Finding the biaxial strain in its plane that gives PbCl2 (single layer) a chosen band gap

The target is a band gap of 2.868 eV for PbCl2 (single layer), within 0.005 eV, and the variable to adjust is the biaxial strain in its plane. Each run was a calculation with PBEsol in VASP. The calculations were limited to the settings 0, +1.5, +3 and +4.5 %. Any answer therefore refers to one of these values rather than to a point in between.

The first run, at 0 %, gives 2.955 eV. The first run used the setting at one end of the available range, and the value it gave was too high. This meant that only the settings on one side of it were left to try, so the next run used +1.5 %, which gave 2.902 eV. The last two runs, joined by a straight line, point to about +2.5 %. At +3 %, the closest setting to that, the value is 2.870 eV. This is within the tolerance, so the search ended here.

For reference, every run is summarised in the following table in the order it was performed.

| strain (%) | band gap (eV) |
|---|---|
| 0 | 2.955 |
| 1.5 | 2.902 |
| 3 | 2.870 |